The question is which of 11 crystals of space group P-43m that contain sulfur has a minimum direct gap of 3.35 eV, within 0.10 eV. I calculate the minimum direct gap for one candidate at a time with HSE06@PBE in GPAW. Before these calculations, I had relaxed the crystal structures with PBEsol. Known beforehand is the mean atomic mass of each candidate, as listed here:

| candidate | mean atomic mass (u) |
|---|---|
| Na3AsS4 | 34.0 |
| Na3TaS4 | 47.3 |
| Cd3HgS4 | 83.3 |
| Na3NbS4 | 36.3 |
| Cd4SeS3 | 78.1 |
| Li3NbS4 | 30.2 |
| Rb4GeS4 | 60.3 |
| Cs4SnS4 | 86.5 |
| Zn3CdS4 | 54.6 |
| Zn4Te3S | 84.5 |
| Zr3HfS8 | 59.1 |

I guide the choice by a trend seen in earlier results for crystals of space group P-43m that contain sulfur: those with a higher mean atomic mass mostly have a smaller minimum direct gap.

I begin with Li3NbS4 and obtain a minimum direct gap of 4.34 eV. Too high. The next candidate has a higher mean atomic mass: Na3TaS4 (47.3 u). The result is 4.55 eV. The result for Na3TaS4 went against the expected direction, so the mean atomic mass is not all that matters. I carry on with the search. With the result above the target, I go to a higher mean atomic mass and calculate Rb4GeS4 (60.3 u). It gives 3.36 eV. This is the crystal sought. The search is complete.